## Formation energy among crystals of space group R3m

The aim is to identify, among 10 crystals of space group R3m, a crystal whose formation energy is -0.710 eV/atom within 0.050 eV/atom. Calculations with PBEsol in the unnamed code are performed on one candidate at a time. The volumes per atom of the candidates are known from previous calculations and are given below.

```
candidate	volume per atom (Å³)
GePb2C	24.66
AlGa3P4	20.20
Sr2ClF3	19.58
AlB3As2P2	14.29
BiFeO3	11.66
CaSbCN	22.56
Zn4Se3S	21.54
K2Ga3Cd3	23.50
Si2Ge3Sn5	27.99
B5As2PN2	10.04
```

In crystals of space group R3m, a larger volume per atom has usually been associated with a higher formation energy. This observation, limited to crystals of space group R3m, guides the order in which candidates are examined.

For K2Ga3Cd3, the first candidate, the formation energy is found to be 0.127 eV/atom. Because this value is above the target, the next calculation concerns Sr2ClF3, whose volume per atom is smaller, at 19.58 Å³. It returns -3.565 eV/atom. According to a straight line through the two most recent results, the target corresponds to a volume per atom of about 22.61 Å³. The candidate closest to this value is CaSbCN, with 22.56 Å³, and it produces -0.039 eV/atom. A linear estimate from the last two results puts the target near a volume per atom of 21.99 Å³. Of the candidates still available, Zn4Se3S, at 21.54 Å³, is closest, and its calculation yields -0.700 eV/atom. The result matches the target of -0.710 eV/atom, so this crystal is the one sought, found after four runs.